Target: an effective hole mass of 2.991 mₑ ± 0.050 mₑ, among 12 crystals that contain indium. Each effective hole mass is calculated individually with r2SCAN in VASP.

Previous calculations provide the band gap of every candidate, as listed below.

```
candidate       structure  band gap (eV)
GaIn4BN6               P3            0.6
Al5In3Sb3As2P3         Pm            0.5
In7As2P5               C2            0.8
LuInSi2O7              C2            4.2
Al2InAsP2              Cm            1.8
InTlB2O6              R-3            2.1
AlInCu2Te4            I-4            1.0
AlIn3Te4             Cmcm            0.5
AlIn2Sb2P           I-4m2            0.6
In2AsP               Ima2            0.5
GaInN2               R-3m            1.0
Sc3Al2InN6           Pmm2            1.4
```

Earlier results for crystals that contain indium show that those with a larger band gap mostly have a larger effective hole mass. This guides the choice of the next candidate.

Starting with AlIn3Te4, we obtain an effective hole mass of 0.381 mₑ.

Since the value is too low, we choose LuInSi2O7, whose band gap is larger at 4.2 eV. The result is 3.011 mₑ.

This is the crystal the search was looking for.